# Search among crystals of space group C2/m for a specified band gap

Among 12 crystals of space group C2/m, a crystal with a band gap of 2.8 eV (tolerance 0.1 eV) is sought. Candidates are calculated one after the other with r2SCAN using the unnamed code. In the following table, the formation energy known from earlier calculations is shown for each candidate.

| candidate | formation energy (eV/atom) |
|---|---|
| SiGe2SnO8 | -2.04 |
| GaIn2Ag3S6 | -0.53 |
| Mg3Zn2O5 | -2.40 |
| Ba2Cu2O3 | -1.84 |
| Ta2Nb4C3 | -0.66 |
| YIn4N5 | -0.35 |
| Na7Ag2P3 | -0.26 |
| Al3Cu | -0.05 |
| W3Mo5N8 | -0.41 |
| ZnSn2Pb3Te6 | -0.35 |
| InAgO | -0.40 |
| Cd2Ag3BiO6 | -0.81 |

In earlier results for crystals of space group C2/m, the formation energy and the band gap mostly change in opposite directions: a higher formation energy is accompanied by a smaller band gap. The choice of candidates follows this trend.

Starting with Al3Cu, the result is 0.0 eV. As the value lies below the target, SiGe2SnO8 is selected, having a lower formation energy of -2.04 eV/atom. It gives 2.8 eV. This is the crystal that was sought, and the search ends after two runs.